Among 13 crystals that contain mercury, I search for an effective electron mass of 0.059 mₑ within 0.006 mₑ, using r2SCAN in GPAW for one candidate after another. From earlier calculations, I already have the band gap for every candidate:

```
candidate	structure	band gap (eV)
Zn7HgTe8	Pm	1.316
Zn2Cd9HgS12	Cm	1.494
Mg2Hg2SeS3	P3m1	0.967
Mg2HgSe2S	Cmc2_1	2.095
Na2HgO2	I4/mmm	2.082
ZnCdHgTe3	P3m1	0.604
ZnHgS2	P6_3mc	0.839
Zn3HgTeSe3	Cm	0.906
Mg7HgTe8	Pm	1.824
Mg2Cd2HgSe5	C2	1.499
Na4Zn3HgAs4	I-42m	0.476
MgCdHg2Se4	Pmm2	0.642
Mg3HgSe2S2	Cm	1.817
```

Earlier results for crystals that contain mercury show that those with a larger band gap mostly have a larger effective electron mass. I used this to choose among the candidates.

For Mg2Hg2SeS3, the first candidate, I get 0.137 mₑ. Too high, so next comes MgCdHg2Se4 with a smaller band gap of 0.642 eV, giving 0.074 mₑ. Drawing a straight line through the last two results, I expect the target at a band gap of about 0.565 eV. ZnCdHgTe3, with 0.604 eV, is nearest and gives 0.056 mₑ. It matches the target of 0.059 mₑ, so the search ends with this crystal.